Goal: a minimum direct gap of 2.21 eV for AlGa2P3 (I-4m2), within 0.01 eV, by choice of biaxial strain in the (001) plane. The runs are done with r2SCAN in GPAW. Only the settings -2.4, -1.6, -0.8 and 0 % are available for runs.

The search begins at -2.4 %, with a result of 2.25 eV. The first result, taken at an end of the range, was too high. This leaves only one direction open. Running with -1.6 % gives 2.21 eV. The result lies within the tolerance, and the target of 2.21 eV is met after two runs.